Here I looked for the pressure that gives ZrO2 (P2_1/c) a density of 5.94 g/cm³, allowing a deviation of 0.02 g/cm³. All runs used PBE in GPAW. One thing to be aware of is that the setting cannot be varied freely. Runs are possible at 0, 3, 6 and 12 GPa and at no other values.

Starting at 12 GPa, the value is 6.17 g/cm³.
The current result is too high, and pressure raises the density. Putting those two together, the next setting to try was 3 GPa. It gave 5.82 g/cm³.
From the last two runs, a linear estimate gives about 6.1 GPa. Taking the nearest available setting, 6 GPa, the result is 5.93 g/cm³.
Since this is within the tolerance, the search is finished, with three runs in total.